This search looks for the strain along [100] under uniaxial stress that gives Ba2HfTiO6 (P4/mmm) a density of 7.424 g/cm³, allowing 0.007 g/cm³. All runs are done in the unnamed code with PBEsol. Runs are possible only at the following settings: -3.6, -2.4, -1.2 and 0 %.

At −3.6 %, the first calculation yields 7.518 g/cm³. So far the result is too high. It is known that stretching a crystal usually lowers its density. The next setting is therefore −2.4 %, and it yields 7.474 g/cm³.

A straight line through the last two runs reaches the target at about −1.0 %. The nearest available setting is −1.2 %, which gives 7.429 g/cm³. The result matches 7.424 g/cm³ within the tolerance. The search ends here.